The target was a formation energy of -0.42 eV/atom, within 0.10 eV/atom. The candidates were 13 crystals that contain aluminium. I calculated one at a time, with PBE+U in VASP.

Each candidate's mean atomic mass was already available:

\begin{tabular}{lrr}
\hline
candidate & structure & mean atomic mass (u) \\
\hline
Sr2Al6NiO12 & R-3 & 27.99 \\
EuCrAl3 & P6\_3/mmc & 56.98 \\
GdAl4Ga4Cu4 & I4/mmm & 61.40 \\
GdAl4Ga2Fe6 & Immm & 56.90 \\
Gd2Al2Ga8Os3 & P4/mbm & 99.80 \\
Eu3Al2Ni6 & Im-3m & 78.36 \\
GdAlPd2 & Pnma & 99.27 \\
Li3CrAl2O6 & P2\_1/c & 18.56 \\
GdHf2Al2 & P4\_2/mnm & 113.64 \\
Eu2AlRu2 & Cmce & 106.61 \\
Gd4AlCo & F-43m & 119.15 \\
EuMn4Al8 & I4/mmm & 45.20 \\
CrAlCd2O5 & Ima2 & 42.64 \\
\hline
\end{tabular}

Among crystals that contain aluminium, a higher mean atomic mass mostly goes with a higher formation energy. That guides the choice here.

The first candidate was GdAl4Ga4Cu4. Its formation energy came out at -0.27 eV/atom.

The value was too high, so the next candidate needed a lower mean atomic mass. GdAl4Ga2Fe6 has 56.90 u. Its result was -0.35 eV/atom.

This one fits, so I stopped here.